The question is which of these 11 crystals that contain phosphorus has a Young's modulus of 100.0 GPa, within 0.6 GPa. The Young's modulus is calculated with GFN1-xTB in tblite, one candidate at a time. For each candidate, the mean nearest-neighbour distance from earlier calculations is as follows.

```
candidate      structure  mean nearest-neighbour distance (Å)
Al5As3P2              Cm                               2.3898
AlGa3In2As3P3         P1                               2.4257
Al8AsP7             P3m1                               2.3979
Al4Ga4As3P5           Cm                               2.4019
Al2Ga3In3P8           C2                               2.4232
BP              P6_3/mmc                               1.8630
Al8GaInP10            Cm                               2.4085
AlGaIn3P5         C222_1                               2.4878
Al2GaP3             P3m1                               2.4082
Al5GaAs3P3          P31m                               2.3918
GaInP2               R3m                               2.4521
```

In earlier results for crystals that contain phosphorus, the mean nearest-neighbour distance and the Young's modulus mostly move in opposite directions. A larger mean nearest-neighbour distance therefore points to a lower Young's modulus, and that guides the choice.

I started with Al5GaAs3P3 and got a Young's modulus of 86.2 GPa.

The last result lies below the target. Going to a smaller mean nearest-neighbour distance, the choice is BP with 1.8630 Å, giving 100.1 GPa.

With this result inside the tolerance, the search is complete after two runs.